Screening crystals that contain hafnium for a specified Young's modulus

Among 10 crystals that contain hafnium, one with a Young's modulus of 136 GPa, within 10 GPa, was to be found. Candidates were calculated one at a time with PET-OMat-S in UPET 0.3.1.

The table below gives the formation energy for each candidate, as obtained in earlier calculations.

```
candidate    structure  formation energy (eV/atom)
ZrHfNbNiSi4         Pm                     -0.5523
GdHf2Ge2        I4/mmm                     -0.5862
HfNbSi            Ima2                     -0.6557
HfTiSi4           F222                     -0.4836
Hf4CoIr7          C2/m                     -0.6541
HfTiB2          P4/mmm                     -0.3391
Hf2SiC3             Cm                      0.2103
Hf3W5N8           Pmm2                     -0.7108
HfPdBi            I4mm                     -0.3176
Zr2Hf3N5        I4/mmm                     -1.8111
```

Earlier results for crystals that contain hafnium show that those with a higher formation energy mostly have a lower Young's modulus, and this was used to guide the choice of candidates.

1. The first candidate taken was HfPdBi, and its Young's modulus came out as 55 GPa.
2. Too low, so the search moved to a lower formation energy, choosing HfNbSi at -0.6557 eV/atom. It gave 230 GPa.
3. From a straight line through the last two results, a formation energy of about -0.4741 eV/atom would be needed. HfTiSi4, with -0.4836 eV/atom, is the closest of those left and gave 223 GPa.
4. The result exceeded the target, and HfTiB2, whose formation energy was -0.3391 eV/atom, was chosen for its higher formation energy. It gave 139 GPa.

This crystal is therefore the one that was looked for, and the search was ended there.